Target: an in-plane stress of 1.83 GPa for Zn2SeS (P3m1), within 0.20 GPa. The setting varied is biaxial strain in the (0001) plane, and each run uses PET-OMat-S in UPET. The available settings are limited to -1.6, -0.8, +0.8 and +1.6 %.

The first run, at -0.8 %, gives -1.06 GPa. Current value: too low. As more stretching needs more tensile stress, the search turns to +1.6 %, which returns 1.96 GPa. This is within the tolerance, so the search ends.